SnSeS (P3m1): finding the strain along [11-20] under uniaxial stress that gives a chosen maximum zone-centre phonon frequency without LO shift

The question is which strain along [11-20] under uniaxial stress gives SnSeS (P3m1) a maximum zone-centre phonon frequency without LO shift of 299.7 cm⁻¹, to within 0.5 cm⁻¹. I answered it with PBE+D3(BJ) calculations in VASP 6.6.1. Runs are only available at 0, +1.2, +2.4 and +3.6 %.

Starting at 0 %: 307.2 cm⁻¹.
The value from the first run, at the edge of the available settings, is too high. That leaves one direction only, and +1.2 % gives 304.0 cm⁻¹.
Drawing a straight line through the last two results gives about +2.8 %. At +2.4 %, the closest setting, the result is 299.8 cm⁻¹.
+2.4 % does it, with 299.8 cm⁻¹ against the target of 299.7 cm⁻¹. Total: three runs.

For reference, here are all the runs in the order they were made.

| strain (%) | max. phonon at Γ, no LO shift (cm⁻¹) |
|---|---|
| 0 | 307.2 |
| 1.2 | 304.0 |
| 2.4 | 299.8 |